### Matching the refractive index of CaF2 (fluorite) to a target by changing the share of F replaced by Cl

The aim is to find the share of F replaced by Cl at which CaF2 (fluorite) has a refractive index of 1.771, to within 0.010. Calculations use PBEsol in VASP 6.6.1. Calculations can be done at 0, 12.5, 62.5, 75 and 100 % only.

The first run, at 62.5 %, gives 1.708.
This lies below the target. A second setting, 0 %, is tried to find the direction. The result is 1.521.
A straight line through the last two runs reaches the target at about 84 %. The nearest available setting is 75 %. It gives 1.738.
We go further in the same direction, to 100 %. The result is 1.795.
Between 75 % and 100 % there is no further setting to try. Their results enclose 1.771, yet neither is within the tolerance. The closer one is 100 %, at 1.795. A linear estimate places the target near 89 %.

All runs described above are listed here in order.

```
share replaced (%)  long-wavelength refractive index
62.5                                           1.708
0                                              1.521
75                                             1.738
100                                            1.795
```